This section searches 11 films that contain selenium for an electron affinity of 4.53 eV ± 0.06 eV. Calculations use HSEsol in VASP 6.6.1, one candidate at a time. All structures had been relaxed beforehand using PBEsol.

Values of the band gap, known from earlier calculations, are:

```
candidate,crystal structure,film,band gap (eV)
Sc2GeTe2Se2(100),Imm2,8.4 Å,1.004
Ge5Te2Se2S(010),Cm,4.0 Å,1.940
Cd2HgSeS2(11-20),P3m1,8.4 Å,2.057
MgHgTeSe(11-20),P3m1,4.4 Å,2.868
Y6Sc3Al3Se4O14(11-20),–,"8 Å, Se at the surface",3.715
Pb4TeSe3(100),C2/m,21.4 Å,0.927
TaAlSeO3(001),–,"10 Å, Se at the surface",1.892
Cd2HgTe2Se(11-20),P3m1,4.5 Å,2.429
Ti4SeO7(100),–,"12 Å, Se at the surface",2.214
Gd2SeO2(0001),–,"12 Å, Se at the surface",1.702
Zn2TeSe(11-20),P3m1,10.3 Å,2.546
```

Trend used for selection, valid for films that contain selenium: a larger band gap usually goes with a smaller electron affinity, according to earlier results.

For Cd2HgTe2Se(11-20), the first candidate, the calculation gives 3.43 eV. The result falls short of the target. The next choice, Sc2GeTe2Se2(100), has a smaller band gap of 1.004 eV and gives 3.81 eV. Below target. A candidate with a smaller band gap is taken: Pb4TeSe3(100), band gap = 0.927 eV, giving 4.49 eV. The crystal sought has been found, after three runs.